The aim is the biaxial strain in the (0001) plane at which NbMoS4 (P-3m1) has an in-plane stress of -4.80 GPa, to within 0.40 GPa. Calculations use r2SCAN+D3(BJ) in VASP. The choice is limited to -1.6, -0.8, +0.8 and +1.6 %, since calculations are possible at these settings and at no others.

Starting at -0.8 %, the result is -2.22 GPa. It is known that more stretching needs more tensile stress. Because the current value is too high, the next run used -1.6 % and obtained -4.58 GPa. Since the result is within the tolerance, the search ends.